Which of 9 crystals of three elements has a minimum direct gap of 1.90 eV, within 0.10 eV? We calculate the minimum direct gap for one candidate at a time. Each run uses HSEsol in VASP 6.6.1. These calculations start from structures relaxed with PBE+D3(BJ). The table below lists the candidates with their known mean atomic mass.

| candidate | structure | mean atomic mass (u) |
|---|---|---|
| Bi3SbTe6 | Pm | 151.43 |
| ZrHfS4 | P-3m1 | 66.33 |
| GaInTe2 | R3m | 109.94 |
| GaInSe2 | P6_3mc | 85.62 |
| HfTiS4 | P-3m1 | 59.10 |
| W2SeS3 | P2_1/m | 90.47 |
| Ga2SeS | P-3m1 | 62.62 |
| KH2N | P4_2/ncm | 13.78 |
| ScAlO3 | P3m1 | 23.99 |

Among crystals of three elements, a higher mean atomic mass mostly goes with a smaller minimum direct gap. This is known from earlier results. It guides the choice of candidates.

We begin with Bi3SbTe6, which gives 0.42 eV.

This is too low. So we pick a crystal with a lower mean atomic mass: W2SeS3, with 90.47 u. It gives 1.91 eV.

The result is close enough to the target. This crystal is the answer.